### Search for a target density among crystals that contain zirconium

Calculations with PBEsol in VASP 6.6.1 are used to find which of 13 crystals that contain zirconium has a density of 3.8 g/cm³ to within 0.2 g/cm³, treating one candidate at a time.

For all candidates, the mean atomic mass is available beforehand, as listed below.

```
candidate   structure  mean atomic mass (u)
ZrSnO4           Pmm2                 45.66
Mg4ZrTiO8        C2/m                 26.02
ZrTi2NiSi4         Pm                 44.75
ZrTa2NiSi4         Pm                 78.02
Zr4HfN5        I4/mmm                 61.34
ZrCrCN             Cm                 42.31
ZrInFeCo        F-43m                 80.21
Zr2SiO3         P-6m2                 43.09
ZrFePb           Ima2                118.09
Zr2TiTaSi8       Amm2                 53.00
ZrTaF6          Fm-3m                 48.27
ZrHf2W3N6         P-6                 90.31
Zr2TiNbSi8       Amm2                 45.66
```

Earlier results for crystals that contain zirconium show that those with a higher mean atomic mass mostly have a higher density. This guides the choice of candidates. The first crystal taken up is ZrCrCN, and its density is found to be 6.8 g/cm³. To bring the result down, a candidate with a lower mean atomic mass is needed. The next calculation is for Mg4ZrTiO8, with a mean atomic mass of 26.02 u, and gives 3.8 g/cm³. This crystal is therefore the one sought, and the search ends here.